### Among crystals that contain potassium, a crystal with the wanted formation energy

Goal: find, among 14 crystals that contain potassium, a crystal whose formation energy is -1.0676 eV/atom give or take 0.0900 eV/atom. Method: MACE-MPA-0+D3(BJ), code: MACE, one crystal per run.

Earlier calculations give the mean nearest-neighbour distance for each candidate, as listed below.

| candidate | structure | mean nearest-neighbour distance (Å) |
|---|---|---|
| KNaLi2Te2 | Pmma | 2.9342 |
| K2BiSbO4 | C2 | 2.2234 |
| K4IrO4 | I4/m | 2.2316 |
| KYTaBiO6 | P4mm | 2.1711 |
| KLaSn2O6 | Fm-3m | 2.2015 |
| KNaSeO4 | P-3m1 | 1.9110 |
| KYZr2O6 | Amm2 | 2.1537 |
| KNbO3 | P4mm | 2.1144 |
| KYSn2O6 | I-42m | 2.1600 |
| K6Br4O | R-3c | 2.8559 |
| KYHf2O6 | Amm2 | 2.1409 |
| KGaSnO4 | P6_3 | 2.0131 |
| KSbS2 | R-3m | 2.8768 |
| KNaTaNbO6 | R3m | 2.0867 |

To pick candidates we lean on earlier results for crystals that contain potassium: those with a larger mean nearest-neighbour distance mostly have a higher formation energy.

The first candidate is KNaTaNbO6. Its formation energy comes out as -2.7411 eV/atom. Too low. The next candidate is K6Br4O, with a larger mean nearest-neighbour distance of 2.8559 Å, and it gives -1.8045 eV/atom. The result is below the target. We move to a larger mean nearest-neighbour distance and pick KNaLi2Te2 (2.9342 Å), which gives -1.0574 eV/atom. This is close enough to the target of -1.0676 eV/atom, and the search ends with this crystal after three runs.